The question: at which biaxial strain in the (10-10) plane does the density of Al3AsP2 (P3m1) reach 2.78 g/cm³, within 0.01 g/cm³? We answer it with PBEsol calculations in VASP. Only 0, +0.75, +1.5 and +2.25 % can be used as settings.

First run: 0 %. Result: 2.84 g/cm³. We try +0.75 % next, because the value is too high and stretching a crystal usually lowers its density. The run gives 2.81 g/cm³. Draw a straight line through the last two points. It hits the target near +1.50 %. The next run is at +1.5 % and gives 2.78 g/cm³. This meets the target of 2.78 g/cm³. The search took three runs.